**Selecting one of the indium-doped crystals by its change in volume per atom**

A change in volume per atom of 1.05 %, within 0.20 %, is sought among 16 indium-doped crystals. Candidates are calculated one after another with GFN1-xTB in tblite.

The following table shows the distance to the site's neighbours for each candidate, taken from earlier calculations.

| candidate | crystal structure | defect | mean distance to neighbours (Å) |
|---|---|---|---|
| Al3Ga3As4P2 | P3m1 | In-doped, cell of 36 atoms | 2.633 |
| Si3Ge | Pmm2 | In-doped, +1% biaxial strain in the (100) plane, cell of 32 atoms | 2.647 |
| Ge | P6_3/mmc | In-doped, −2% biaxial strain in the (0001) plane, cell of 36 atoms | 2.682 |
| BAs | zinc blende | In-doped, cell of 54 atoms | 2.401 |
| Ge6SnC | P3m1 | In-doped, cell of 32 atoms | 2.412 |
| SiGe | P-6m2 | In-doped, cell of 36 atoms | 2.697 |
| Si3Ge11 | R3m | In-doped, cell of 42 atoms | 2.704 |
| Ge3Sn | P-3m1 | In-doped, cell of 32 atoms | 2.686 |
| SiGe2C3 | Cm | In-doped, cell of 36 atoms | 2.302 |
| Al2AsP | P3m1 | In-doped, cell of 36 atoms | 2.660 |
| GaAlP2 | Pmc2_1 | In-doped, cell of 32 atoms | 2.619 |
| Ga8SbAs7 | R3m | In-doped, cell of 48 atoms | 2.672 |
| Al3Ga4As5P2 | R3m | In-doped, cell of 42 atoms | 2.644 |
| BN | wurtzite | In-doped, cell of 72 atoms | 1.920 |
| BP | zinc blende | In-doped, cell of 54 atoms | 2.383 |
| Ge5Sn | I-4m2 | In-doped, cell of 30 atoms | 2.679 |

Among indium-doped crystals, a larger distance to the site's neighbours mostly goes with a smaller change in volume per atom, according to earlier results. The search made use of this. The search begins with In-doped Si3Ge, which gives 0.60 %. The result is below the target. So the next candidate has a smaller distance to the site's neighbours: In-doped GaAlP2, at 2.619 Å. It gives 1.08 %. This crystal is the one sought. The search needed two runs in total.